# Finding the biaxial strain in the (100) plane that gives CsPbBrCl2 (P4/mmm) its wanted volume per atom

For CsPbBrCl2 (P4/mmm), we search for the biaxial strain in the (100) plane that yields a volume per atom of 38.7 Å³ within 0.2 Å³, running PBE calculations in GPAW. Only the settings -2.4, -1.2, 0, +1.2 and +2.4 % enter the calculations, so the answer must come from among them.

At +1.2 %, the first calculation yields 40.3 Å³. The search now has a value that is too high. Because stretching a crystal usually gives it more volume, it turns to 0 %, and this run produces 39.5 Å³. The linear estimate from the last two runs points to about -1.2 %. We run the nearest available setting, -1.2 %, and obtain 38.7 Å³. With this result inside the tolerance, the search concludes.

The runs discussed above appear in order in the following table.

| strain (%) | volume per atom (Å³) |
|---|---|
| 1.2 | 40.3 |
| 0 | 39.5 |
| -1.2 | 38.7 |